The aim is to find, among 9 films with (100) faces that contain sulfur, one with an electron affinity of 3.77 eV, within 0.09 eV. Candidates are calculated one by one with LDA in CP2K. All geometries come from an earlier relaxation with r2SCAN.

Each candidate's band gap is already known from earlier calculations, as listed below.

| candidate | crystal structure | film | band gap (eV) |
|---|---|---|---|
| CsCSN(100) | Pnma | 12.3 Å | 3.91 |
| LaCuSO(100) | P4/nmm | 5.9 Å | 0.89 |
| InAgS2(100) | Pna2_1 | 10.5 Å | 0.80 |
| ZnCd2Se2S(100) | I-4m2 | 4.2 Å | 1.96 |
| Zn5SeS4(100) | Imm2 | 7.7 Å | 2.24 |
| CdAg2SiS4(100) | I-42m | 13.8 Å | 0.71 |
| Zn5TeS4(100) | I-4m2 | 5.9 Å | 1.38 |
| Cd5Se4S(100) | Immm | 3.9 Å | 1.44 |
| Zn2CdSeS2(100) | I-4m2 | 9.9 Å | 1.57 |

Earlier results for films with (100) faces that contain sulfur show that those with a larger band gap mostly have a smaller electron affinity. This guides the choice of candidate.

Starting with InAgS2(100) gives 5.12 eV. Too high. Next comes ZnCd2Se2S(100), with a larger band gap of 1.96 eV. Result: 3.88 eV. A linear estimate from the last two results gives a band gap of about 2.06 eV. The closest remaining candidate is Zn5SeS4(100), with 2.24 eV. It gives 3.77 eV. A match. Search finished after three runs.